### Search over biaxial strain in the (001) plane for the target mean nearest-neighbour distance of ZnCdTe2 (P-4m2)

At what biaxial strain in the (001) plane does the mean nearest-neighbour distance of ZnCdTe2 (P-4m2) reach 2.6860 Å, within 0.0020 Å? Calculations with bond-order in LAMMPS were used to find out. Calculations are available only at the following settings: 0, +1.2, +2.4 and +3.6 %.

The first run, at 0 %, gives 2.6745 Å. The value so far is too low. Since stretching a crystal usually moves its atoms apart, the next setting to try is +1.2 %, which gives 2.6848 Å. That meets the target within the tolerance, which ends the search after two runs.